## The biaxial strain in the (001) plane required for a prescribed volume per atom in Co7Ni (Pmm2)

This search targets a volume per atom of 10.898 Å³ (within 0.020 Å³) for Co7Ni (Pmm2) by varying the biaxial strain in the (001) plane. All runs use MEAM in LAMMPS. For this question I was limited to -1.5, -0.75, 0, +0.75 and +1.5 %.

The initial run at -0.75 % gives a value of 10.944 Å³. At this point my result was too high. It is known that stretching a crystal usually gives it more volume, so the next setting I chose was -1.5 %, and it yielded 10.853 Å³. The search ended without a match. Between the adjacent settings -1.5 % and -0.75 %, the result passes through 10.898 Å³, but neither run falls within the tolerance. Of the two, -1.5 % comes closest with 10.853 Å³. Interpolating linearly, I estimate that the target corresponds to about -1.13 %.